Which of 15 crystals of space group R3m reaches a minimum direct gap of 2.216 eV, within 0.090 eV? To answer this, I computed the minimum direct gap of one candidate at a time with HSE06 in the unnamed code. Before these calculations, I had relaxed all structures with r2SCAN.

The mean atomic mass of each candidate is already known and is listed in the table below.

```
candidate    mean atomic mass (u)
AlGaIn3Sb5                  105.0
In7As5P2                     88.6
AlIn4P5                      64.1
GaInAs2                      83.6
LiCSN                        16.3
GaInCdO4                     51.6
B7Sb2As2P3                   40.1
AlInAsP                      61.9
Ga7As5P2                     66.0
MgCd4Te3Se2                 101.5
Al5Sb4As                     69.7
Zn5Cd2S7                     55.4
Zn2Cd3Te5                   110.6
Al3InBAs5                    58.1
Cd5Se4S                      91.0
```

For crystals of space group R3m, previous results indicate that the minimum direct gap is mostly smaller when the mean atomic mass is higher. This guided my selection.

1. The first candidate was Cd5Se4S, for which I obtained a minimum direct gap of 1.521 eV.
2. That is too low. Moving to a lower mean atomic mass, I calculated GaInAs2, whose mean atomic mass is 83.6 u, and found 0.443 eV.
3. The result for GaInAs2 moved away from the target, contrary to the rule of thumb, so the mean atomic mass is evidently not all that matters. I continued the search nonetheless. Since the result is below the target, the next candidate was GaInCdO4, with a lower mean atomic mass of 51.6 u. This gave 2.259 eV.

This matches the target of 2.216 eV within the tolerance, so the search ended here after three runs.